The aim here is to find the biaxial strain in the (001) plane at which Y2C3N6 (C2/m) has a volume per atom of 11.846 Å³, to within 0.050 Å³. The runs were done with r2SCAN in the unnamed code. Bear in mind that we can only look at -4.5, -3, -1.5 and 0 %, since those are the settings for which runs can be done here.

The first run, at −1.5 %, gives 12.437 Å³. The value so far is too high. Since stretching a crystal usually gives it more volume, the next setting to try is −4.5 %, which gives 11.830 Å³. This is within the tolerance of the target, so the search stops here after two runs. An interpolation between the runs puts the point where the value equals 11.846 Å³ at about −4.42 %.